Here the search runs over 14 crystals that contain barium: the aim is a band gap of 2.84 eV, within 0.05 eV, and each candidate is calculated on its own with PBEsol+U in Quantum ESPRESSO 7.5. The crystal structures had already been relaxed with PBEsol before these calculations were made.

What we do know beforehand is the mean atomic mass of every candidate, as follows.

| candidate | structure | mean atomic mass (u) |
|---|---|---|
| BaSrVGaO6 | F-43m | 44 |
| Ba2ZrTiO6 | Pmm2 | 51 |
| BaSrHfTiO6 | I-4 | 55 |
| BaHf2PbO6 | Pmm2 | 80 |
| Ba3ZrTi2O9 | P-3m1 | 50 |
| Ba2HfTiO6 | Fm-3m | 60 |
| Ba2TiSnO6 | P4mm | 54 |
| Ba2TiPbO6 | P4mm | 63 |
| BaSrTi2O6 | Fm-3m | 42 |
| Ba2CuBrO2 | R-3m | 75 |
| BaTi2SnO6 | P4/mmm | 45 |
| BaSrTi2O6 | I4mm | 42 |
| Ba2ZrTiO6 | P4/mmm | 51 |
| Ba2VGaO6 | Fm-3m | 49 |

Previous results for crystals that contain barium suggest a useful rule: where the mean atomic mass is higher, the band gap is mostly larger too. The search makes use of this.

First up is BaSrVGaO6: its band gap comes out at 1.53 eV. Too low, so we turn to a higher mean atomic mass, choosing Ba2TiPbO6 (63 u), which gives 0.97 eV. Here the rule of thumb fails: the value for Ba2TiPbO6 moves away from the target, so the mean atomic mass cannot be all that matters. The search carries on. Since the value is below the target, a crystal with a higher mean atomic mass comes next. BaHf2PbO6, whose mean atomic mass is 80 u, yields 3.53 eV. A linear estimate from the two latest results places the target at about 75 u in mean atomic mass. Ba2CuBrO2, at 75 u, is the closest remaining candidate, giving 2.83 eV. This is the crystal being sought, so the search ends here.